**Selecting from crystals of space group C2/m by effective hole mass**

The aim is to find, among 10 crystals of space group C2/m, one with an effective hole mass of 0.34 mₑ (tolerance 0.03 mₑ). Candidates are calculated one by one using WC in FLEUR MaX-R8.1. The calculations use structures previously relaxed with a different method, PBEsol.

Earlier calculations give the following values of band gap for the candidates:

```
candidate	band gap (eV)
Sc6AlInN8	0.5
RbK5I6	3.9
K2MgHfO4	3.7
Zn3Si2GeN6	1.5
Sc2Al3GaN6	1.7
Sc6GaInN8	0.6
YScAl2N4	0.7
SrCaMg4Sb4	0.8
GaAlN2	1.9
YSc2InN4	0.9
```

Among crystals of space group C2/m, a larger band gap has mostly gone with a larger effective hole mass in earlier results. The search used this as a guide. Starting with Sc2Al3GaN6, the calculated effective hole mass is 0.51 mₑ. As the result exceeds the target, the next candidate has a smaller band gap. Zn3Si2GeN6 (1.5 eV) yields 0.74 mₑ. Zn3Si2GeN6 did not follow the expected tendency and moved away from the target, so band gap is only a partial guide. Further candidates follow. As the result exceeds the target, the next candidate has a smaller band gap. Sc6AlInN8 (0.5 eV) yields 0.36 mₑ. That matches 0.34 mₑ closely enough, so the search stops after three runs.